**Finding the biaxial strain in the (0001) plane that gives KYS2 (R-3m) a chosen Debye temperature**

The aim is a Debye temperature of 341.78 K for KYS2 (R-3m), within 0.50 K, and the setting to vary is the biaxial strain in the (0001) plane. Each run is a PBEsol calculation in Quantum ESPRESSO. I can only run the calculation at -1.5, -0.75, 0, +0.75 and +1.5 %, so I will restrict the search to these settings.

Starting at -1.5 %, I find 352.56 K.

My first run used a setting at one end of the range, and the value came out too high. That leaves settings on one side only, so I try -0.75 % next, which gives 350.01 K.

From a straight line through the two latest points I estimate about +1.67 %. So I run at +1.5 %, the nearest setting available, and find 342.00 K.

The result lies within the tolerance of the target, so I am done after three runs.

The next table gathers the runs described so far, listed in the order I ran them.

\begin{tabular}{lr}
\hline
strain (\%) & elastic Debye temperature (K) \\
\hline
-1.5 & 352.56 \\
-0.75 & 350.01 \\
1.5 & 342.00 \\
\hline
\end{tabular}